Here the share of Ge replaced by As serves as the setting to be tuned. The goal is a lattice parameter a of 2.7254 Å for Ge (Pm-3m), within 0.0010 Å, as calculated with PBE in VASP 6.6.1. Each calculation must use one of the settings 0, 50, 75 and 100 %. Settings outside this list are not available.

The first run, at 50 %, gives 2.7214 Å. This value is too low. A single run does not show which way to go, so a second run is made at 100 %. It gives 2.7328 Å.

Following a straight line through the two latest results, the target should lie near 68 %. The run is made at 75 % and yields 2.7259 Å. The target was 2.7254 Å, and this result lies within the tolerance. The search therefore ends.